# Candidates among crystals that contain lanthanum for a required density of states near the Fermi level

The question is which of 10 crystals that contain lanthanum has a density of states near the Fermi level of 0.94 states/eV per atom, within 0.03 states/eV per atom. Candidates were calculated one after another with r2SCAN using the unnamed plane-wave code. Before the present calculations, all structures had been relaxed using PBEsol. Known values of mean atomic mass for the candidates are given in the table.

```
candidate    structure  mean atomic mass (u)
La2Co2Se2O3     I4/mmm                    67
La2AlFeO6       P4/mmm                    46
LaNiC2            Amm2                    55
LaS2            P4/nmm                    68
LaPt2SiGe         Pmm2                   126
LaTiGe2           Cmcm                    83
LaYCo2O6         P-3m1                    44
LaScGe          I4/mmm                    85
La2InNi2        P4/mbm                   102
LaSmPt2Rh2        Imm2                   148
```

Among crystals that contain lanthanum, a higher mean atomic mass has been found in earlier results to go mostly with a higher density of states near the Fermi level, and the choice of candidates was guided accordingly. The search was begun with LaS2, for which 0.15 states/eV per atom was obtained. Too low a result led to the choice of a crystal with a higher mean atomic mass, namely LaSmPt2Rh2 (148 u), which yielded 0.93 states/eV per atom. This crystal is thus the one that was looked for, and no further candidates were calculated.